## Locating the pressure that sets the volume per atom of Ba2HfTiO6 (Fm-3m)

Calculations with PET-OMat-S in UPET were used to find the pressure at which Ba2HfTiO6 (Fm-3m) has a volume per atom of 13.465 Å³, within 0.040 Å³. The calculations are limited to 0, 3, 6 and 12 GPa.

The initial run at 0 GPa resulted in 13.937 Å³. So far the result is too high. It is known that pressure lowers the volume per atom. The search therefore moves to 3 GPa. There the value is 13.683 Å³. A linear estimate from the last two runs places the target near 5.6 GPa. We used the nearest available setting, 6 GPa, and obtained 13.453 Å³. This lies within the tolerance of the target value. No further runs are needed.